Which of 15 films that contain zinc reaches an ionisation energy of 5.721 eV, to within 0.080 eV? Candidates are calculated in turn with LDA in SIESTA 5.4.2. All structures were first relaxed with PBE and then used for these calculations. The table below lists the band gap of every candidate, taken from earlier calculations.

```
candidate             crystal structure                     film  band gap (eV)
ZnBeO2(110)                       I-42d                    7.6 Å          2.692
Li2Zn2AsP(11-20)                    R3m                    6.2 Å          0.775
MgZnO2(11-20)                      P3m1                    9.9 Å          2.092
ZnHg2Te2Se(100)                   I-4m2                    4.5 Å          1.436
ZnGeN2(11-20)                       R3m                    9.7 Å          0.294
ZnCd4Te5(100)                      Imm2                    4.6 Å          2.165
Zn3Cd3TeSe3S2(10-10)               P31m                   12.6 Å          1.534
Zn4CdSe5(100)                     I-4m2                    6.2 Å          1.771
Mg7Zn2O9(110)                         –  14 Å, Zn at the surface          1.192
YZnAsO(100)                      P4/nmm                    7.9 Å          1.162
ZnS(10-10)                       P6_3mc                    7.8 Å          0.832
MgZn4S5(11-20)                      R3m                    7.8 Å          2.819
ZnSe(10-10)                    wurtzite                   14.0 Å          1.594
Zn5TeSe4(100)                     I-4m2                    6.2 Å          1.698
Zn2SeS(11-20)                         –    8 Å, S at the surface          2.278
```

Among films that contain zinc, a larger band gap mostly goes with a higher ionisation energy, according to earlier results. The search uses this trend to pick the next candidate.

First, YZnAsO(100) is calculated, giving an ionisation energy of 3.711 eV.

The value is too low, which points to a larger band gap. The next candidate, MgZn4S5(11-20) at 2.819 eV, gives 6.276 eV.

The last two results, taken along a straight line, suggest a band gap of roughly 2.460 eV. Among the candidates left, Zn2SeS(11-20) with 2.278 eV is the closest match and gives 6.310 eV.

Against the rule of thumb, the value for Zn2SeS(11-20) is further from the target than before. The band gap is therefore not all that counts, and further candidates follow. The next candidate, Zn5TeSe4(100), has a smaller band gap of 1.698 eV, chosen because the last result was too high. Its result is 5.495 eV.

A linear estimate from the last two results places the target near a band gap of 1.859 eV. The closest remaining candidate is Zn4CdSe5(100) (1.771 eV), which yields 5.752 eV.

This is the crystal that matches 5.721 eV, found after five runs.